The question addressed is at which biaxial strain in the (110) plane the Fermi velocity of BiTe (rock salt) comes to 10.98 ×10⁵ m/s, within 0.03 ×10⁵ m/s. It is answered with PW91 calculations in FLEUR MaX-R8.1. Structural relaxation had been carried out separately, with PBE, prior to these calculations. The available settings are limited to 0, +0.5, +1 and +1.5 %.

A first run is made at +0.5 % and gives 11.37 ×10⁵ m/s.

The value exceeds the target. Since the direction is not known from a single run, a second run is made at +1.5 %, giving 10.98 ×10⁵ m/s.

With this, 10.98 ×10⁵ m/s is reached within the tolerance, and no further setting is tried.